### Choosing among crystals that contain aluminium to match a set mean nearest-neighbour distance

The question here is which of 11 crystals that contain aluminium has a mean nearest-neighbour distance of 2.854 Å, to within 0.030 Å. We calculate the mean nearest-neighbour distance for one candidate at a time with PBEsol in ABINIT 10.8.3. The following table lists the candidates together with their mean atomic mass, known beforehand.

| candidate | structure | mean atomic mass (u) |
|---|---|---|
| AlAg7 | Fm-3m | 98 |
| Nb3Al | Pm-3n | 76 |
| YAl3Ga2N6 | Cm | 33 |
| AlNi | CsCl type | 43 |
| Al2GaSbP2 | P3m1 | 51 |
| TiAl | CsCl type | 37 |
| AlBiO3 | R3c | 57 |
| Al2In2Sb3As | Cmm2 | 90 |
| Al3NiPtRh | P4mm | 73 |
| Al2GaN3 | P3m1 | 28 |
| AlInO3 | R3m | 38 |

Earlier results for crystals that contain aluminium show that those with a higher mean atomic mass mostly have a larger mean nearest-neighbour distance, which guides the choice.

1. The first candidate is Nb3Al, and its mean nearest-neighbour distance comes out as 2.648 Å.
2. The value falls short of the target, which points to a higher mean atomic mass. The next candidate is Al2In2Sb3As, with 90 u, giving 2.614 Å.
3. The result for Al2In2Sb3As has moved away from the target, against the rule of thumb, so the mean atomic mass is clearly not all that counts. The search continues. Since the value is too low, a crystal with a higher mean atomic mass comes next. That is AlAg7, at 98 u, and it yields 2.856 Å.

This is the crystal we were looking for, so the search ends here.